We search 11 crystals that contain hafnium for one with a formation energy of −1.66 eV/atom (to within 0.05 eV/atom), calculating candidates one by one with PET-OMAD-S in UPET.

From earlier calculations, the candidates have the following values of volume per atom.

| candidate | structure | volume per atom (Å³) |
|---|---|---|
| HfInPd2 | Heusler | 17.206 |
| Hf5TaCN5 | P3m1 | 11.357 |
| Hf2Ta5N7 | C2/m | 10.704 |
| HfSnSe | P4/nmm | 21.068 |
| ZrHfTi2N4 | Cmmm | 10.547 |
| Hf3TiC4 | Pmmm | 11.715 |
| HfTiNbN3 | P-3m1 | 10.408 |
| Zr2HfN3 | Immm | 11.641 |
| Hf3Cu4As2 | P-62m | 15.102 |
| Hf6C5 | C2/m | 13.434 |
| Hf3VC2N2 | P3m1 | 11.359 |

For crystals that contain hafnium, earlier results suggest that the formation energy is mostly higher where the volume per atom is larger, and the search follows this trend.

The first result, for Hf2Ta5N7, is −1.34 eV/atom. The result is above the target. Next is HfTiNbN3, with a smaller volume per atom of 10.408 Å³, giving −1.68 eV/atom. The target is met by HfTiNbN3, with −1.68 eV/atom, after two runs.